Finding a crystal with a wanted longitudinal speed of sound among crystals of space group I4mm

Using SevenNet-l3i5 in SevenNet, we will calculate the longitudinal speed of sound of 12 crystals of space group I4mm one by one until we find one at 4.845 km/s, allowing a deviation of 0.100 km/s.

As a starting point, the known mean atomic mass of every candidate is listed in the table below.

<table>
<tr><th>candidate</th><th>mean atomic mass (u)</th></tr>
<tr><td>LaTiAgO4</td><td>51.23</td></tr>
<tr><td>Ti2VCN2</td><td>31.12</td></tr>
<tr><td>TaNbVC3</td><td>60.14</td></tr>
<tr><td>TaNb3Zn2Ge4Sb2</td><td>93.71</td></tr>
<tr><td>TaNbCrC3</td><td>60.31</td></tr>
<tr><td>HfTaNbC3</td><td>81.40</td></tr>
<tr><td>NaLaTiO4</td><td>39.11</td></tr>
<tr><td>VWGe</td><td>102.47</td></tr>
<tr><td>Zr2NbCN2</td><td>52.56</td></tr>
<tr><td>TiTaNbN3</td><td>60.62</td></tr>
<tr><td>NbVMo</td><td>79.93</td></tr>
<tr><td>BaSrIrO4</td><td>68.74</td></tr>
</table>

Since earlier results for crystals of space group I4mm show that a higher mean atomic mass mostly comes with a lower longitudinal speed of sound, the mean atomic mass gives us a hint about where to look.

1. We begin with Zr2NbCN2. Its calculated longitudinal speed of sound is 7.639 km/s.
2. Because the result is too high, we choose TaNb3Zn2Ge4Sb2, whose mean atomic mass of 93.71 u is higher. Its result is 4.844 km/s.

That value is close enough to the target of 4.845 km/s, and this crystal is the one the search was after. It took two runs.